The target is a lattice parameter a of 3.32 Å for Zr2Mo3Sn2C3 (P3m1), within 0.01 Å. The setting to vary is the pressure. Each run uses PET-OMAD-S in UPET 0.3.1. The available settings are 0, 3, 6 and 12 GPa, and no others.

The first run is at 0 GPa. It gives 3.35 Å. The current value is too high. Physics tells us that pressure usually shortens the lattice parameters. This points to 6 GPa, which gives 3.29 Å. From the last two runs, a straight line puts the target at about 3.0 GPa. The nearest setting is 3 GPa. There we get 3.32 Å. That is close enough. The search took three runs.